The question is which of 10 crystals of space group P3m1 has an elastic constant C11 of 118.35 GPa, within 20.00 GPa. The elastic constant C11 is calculated with PET-OMAD-S in UPET, one candidate at a time. For each candidate, the mean nearest-neighbour distance was calculated earlier. The table below collects these values.

```json
[
  {"candidate": "Zr2HfTaN4", "mean nearest-neighbour distance (Å)": 2.2224},
  {"candidate": "InAg4Au2Sn", "mean nearest-neighbour distance (Å)": 2.8688},
  {"candidate": "CaSn2BiAs", "mean nearest-neighbour distance (Å)": 2.9516},
  {"candidate": "Si4PbC5", "mean nearest-neighbour distance (Å)": 1.9094},
  {"candidate": "Al2GaIn3Sb6", "mean nearest-neighbour distance (Å)": 2.7157},
  {"candidate": "Si4GeC5", "mean nearest-neighbour distance (Å)": 1.8940},
  {"candidate": "Ti3AlN4", "mean nearest-neighbour distance (Å)": 1.9391},
  {"candidate": "InCuAu2Sn", "mean nearest-neighbour distance (Å)": 2.6994},
  {"candidate": "Si4SnC5", "mean nearest-neighbour distance (Å)": 1.9026},
  {"candidate": "AlGePbH", "mean nearest-neighbour distance (Å)": 2.1113}
]
```

Among crystals of space group P3m1, a larger mean nearest-neighbour distance mostly goes with a lower elastic constant C11. Earlier results show this. The search uses it as a guide.

The first candidate is CaSn2BiAs. Its elastic constant C11 comes out as 50.31 GPa. The result falls short. The search moves to a smaller mean nearest-neighbour distance. The candidate is Al2GaIn3Sb6, at 2.7157 Å. The result is 79.12 GPa. Too low. The next pick is InCuAu2Sn, whose mean nearest-neighbour distance is smaller, at 2.6994 Å. It gives 118.57 GPa. Its value meets the target of 118.35 GPa within the tolerance. The search stops with this crystal.